Calculations with rev-vdW-DF2 in CP2K 2026.2 are used to find the pressure that brings the lattice parameter c of TiW2MoSe8 (Pmm2) to 5.816 Å within 0.002 Å. Only the following settings can be evaluated: 0, 0.5, 1 and 1.5 GPa.

The first run, at 0 GPa, gives 5.838 Å. At this stage the result is too high. It is known that pressure usually shortens the lattice parameters. The search therefore moves to 0.5 GPa, where the value is 5.828 Å. Using a linear estimate from the last two runs, the target lies at about 1.10 GPa. The nearest available setting, 1 GPa, gives 5.816 Å. This meets the tolerance, and the search is complete after three runs.

The following table records all runs described above, in chronological order.

| pressure (GPa) | c (Å) |
|---|---|
| 0 | 5.838 |
| 0.5 | 5.828 |
| 1 | 5.816 |